The task is to find the biaxial strain in the (0001) plane giving Si3N4 (P31c) a minimum direct gap of 5.2 eV, to within 0.1 eV. Runs are done with PBE in GPAW. At present, runs can be done only at -3, -1.5, 0, +1.5 and +3 %.

Run 1 at +1.5 % gives 4.4 eV. The value is too low, but a single run cannot tell which way to move. At -1.5 % we get 5.0 eV. A linear estimate from the last two runs puts the target near -2.5 %. We run at -3 %, the closest available setting, and get 5.2 eV. This is close enough to the target, and the search ends after three runs.